The aim was to find the biaxial strain in the (001) plane that brings the strain normal to the plane of SrRuO3 (I4/mcm) to -3.1 %, within 0.4 %. The calculations used MACE-MPA-0 in MACE. Only the settings -3, -1.5, +1.5 and +3 % can be computed.

The first run, at -3 %, gave 3.8 %. So far the result is too high. It is known that a crystal that is stretched in a plane usually gets thinner across it. The search therefore moves to -1.5 %. There the value is 1.8 %.

A straight line through the last two runs reaches the target at about +2.2 %. The nearest available setting is +1.5 %, which gave -1.7 %. The last two runs define a straight line that meets the target at roughly +2.7 %. The nearest setting we could use was +3 %, and it gave -3.2 %. This meets the tolerance. In total, the search required four runs.